Finding the biaxial strain in the (111) plane that gives CuPd (CsCl type) the density we want

At what biaxial strain in the (111) plane does the density of CuPd (CsCl type) reach 10.56 g/cm³, to within 0.02 g/cm³? In this example we answer that question with HISS calculations in the unnamed plane-wave code. Only the following settings are available for the runs: -1.5, -1, -0.5 and 0 %.

The first run, at 0 %, gives 10.44 g/cm³. So far the value is too low. Since stretching a crystal usually lowers its density, the next setting to try is -1 %, which gives 10.59 g/cm³.

Because the target sits between the results at -1 % and 0 %, we run at -0.5 % next. The result is 10.51 g/cm³. Between the neighbouring settings -1 % and -0.5 %, the result passes the target of 10.56 g/cm³, yet neither lands within the tolerance. The search therefore ends without a match. The nearest result is 10.59 g/cm³, for -1 %, and interpolating in a straight line puts the target at about -0.81 %.